Crystals that contain sulfur: locating a crystal with a prescribed effective hole mass

From 9 crystals that contain sulfur, a crystal with an effective hole mass of 1.7 mₑ, within 0.1 mₑ, was sought. Each candidate was calculated individually with rSCAN in GPAW 26.7.0. The geometries used here were taken from earlier relaxations with PBE.

Previously calculated values of the band gap for the candidates are summarised below.

```
candidate         band gap (eV)
Li3PSe2S2 (Fmm2)            2.1
AlCuS2 (I-42d)              2.1
TaCu3SeS3 (R3m)             2.0
AuBS2 (I-42d)               1.7
AgBS2 (I-42d)               2.4
Cd2SeSO8 (Amm2)             2.7
CaSiGe2S5 (Cm)              0.7
Al2CuAgS4 (I-4)             2.0
Tl3SbS3 (R3m)               1.8
```

Earlier results for crystals that contain sulfur had shown a tendency for those with a larger band gap to have a larger effective hole mass as well, and the search made use of this.

1. A first calculation for AlCuS2 yielded an effective hole mass of 0.9 mₑ.
2. As the last result was too low, the search moved to a larger band gap and took Cd2SeSO8 (2.7 eV), giving 1.7 mₑ.

With this result, the crystal that was looked for had been found.